Here we search for the pressure that gives CdPbTe2 (P3m1) a lattice parameter a of 4.368 Å, to within 0.006 Å. The calculations are done with PET-OMAD-S+D3(BJ), using UPET. The settings available to us are limited to 0, 0.5, 1, 1.5 and 2 GPa, so the search has to stay within these values.

To start, we run the calculation at 0 GPa. It gives 4.489 Å. Let us use what we know from physics. The current value is too high, and pressure usually shortens the lattice parameters. That points us toward 0.5 GPa, and the calculation gives 4.461 Å.

If we draw a straight line through the last two results, it meets the target at roughly 2.16 GPa. We take the closest available setting, 2 GPa, and get 4.368 Å. This is close enough to the target of 4.368 Å, so the search ends after three runs.